I want the biaxial strain in its plane at which GeTe (single layer) has an ionisation energy of 4.55 eV, to within 0.05 eV. The runs are HSE06@PBE calculations in GPAW 26.7.0. The geometries come from an earlier relaxation with PBEsol. The settings available to me are -3, -1.5, 0, +1.5 and +3 %, and no others.

The first setting I try is +1.5 %. Result: 4.32 eV.
This falls short of the target. I do not yet know the direction, so the second run is at -1.5 %. Result: 3.86 eV.
From a straight line through the last two runs the target should lie at about +3.0 %. At +3 %, the closest I can use, I get 4.54 eV.
That is inside the tolerance, and I need no further runs.